AlN (P6_3/mmc): setting the birefringence with the strain along [0001] under uniaxial stress

Using PBE in Quantum ESPRESSO, we look for the strain along [0001] under uniaxial stress that brings the birefringence of AlN (P6_3/mmc) to 0.150, with a tolerance of 0.003. The available settings are limited to -2.4, 0, +1.2 and +2.4 %.

The first run, at 0 %, gives 0.112.

Too low so far. To see which way the value moves, we make a second run at +2.4 %, which gives 0.150.

That is within the tolerance, so the search ends here.